Using VASP with SCAN, we search for the biaxial strain in the (0001) plane at which InAgO2 (R-3m) reaches a density of 7.26 g/cm³, within 0.01 g/cm³. Calculations are available only at the following settings: -0.5, 0, +0.5 and +1 %.

Our starting point is +0.5 %, which gives 7.16 g/cm³.

The value so far is too low. Since stretching a crystal usually lowers its density, the next setting should lie on the side this indicates, so we try -0.5 %. It gives 7.26 g/cm³. With this, the target of 7.26 g/cm³ is met within the tolerance, and the search is complete.